We have 13 crystals that contain silicon, and we want to find one with a formation energy of −1.29 eV/atom, within 0.10 eV/atom. The formation energy is calculated with PBE+D3(BJ) in the unnamed code, one candidate at a time.

The table below lists the volume per atom of each candidate, known from earlier calculations.

| candidate | structure | volume per atom (Å³) |
|---|---|---|
| SiC | P6_3mc | 10.277 |
| In2CdSiO4 | P-3m1 | 14.582 |
| SiSnSb2 | R3m | 34.374 |
| HfSi2Te8C | P3m1 | 53.690 |
| Na2SiPbO4 | Pmmm | 11.639 |
| SiGeP2 | P3m1 | 22.762 |
| SiGeP2 | Cm | 19.457 |
| SiGeS4 | P-4m2 | 21.266 |
| Li2SiPbO4 | Pmmm | 10.540 |
| Cu2SiPbO4 | Pmmm | 11.185 |
| ZrHfSi2O8 | C2/m | 12.546 |
| ZrSi2Te8C | P3m1 | 53.922 |
| K2SiPbO4 | Pmmm | 15.062 |

When we choose among the candidates, a pattern from earlier results helps. In crystals that contain silicon, those with a larger volume per atom mostly also have a higher formation energy.

To begin, we calculate Na2SiPbO4 and obtain a formation energy of −1.53 eV/atom. Too low. So the next pick has a larger volume per atom. K2SiPbO4, with 15.062 Å³, gives −1.35 eV/atom. This matches the target of −1.29 eV/atom, so this crystal is the one we were looking for. The search took two runs.